Control of the volume per atom of Mn2FeNi4Pt (Pmm2) through the biaxial strain in the (010) plane

Calculations with VASP 6.6.1 at the PBEsol level were used to find the biaxial strain in the (010) plane for which the volume per atom of Mn2FeNi4Pt (Pmm2) lies within 0.030 Å³ of 11.171 Å³. I could run the calculations only at the following settings: -3, -1.5, 0, +1.5 and +3 %.

A first run at 0 % resulted in 11.449 Å³.

The last result was too high, and because stretching a crystal usually gives it more volume, the following run used -3 %. It returned 11.151 Å³. With this value inside the tolerance, I ended the search, having made two runs.